I look for the biaxial strain in the (0001) plane that gives ScInN2 (P3m1) a volume per atom of 15.260 Å³, within 0.010 Å³. Method: PBE, run in Quantum ESPRESSO 7.5. Only 0, +1.2, +2.4 and +3.6 % can be computed, so I stay with those.

The first run, at +1.2 %, gives 15.398 Å³. The value so far is too high. Since stretching a crystal usually gives it more volume, I moved to 0 %, which gave 15.257 Å³.

That is within the tolerance, so I stop here. By interpolation, I estimate 15.260 Å³ at about +0.03 %.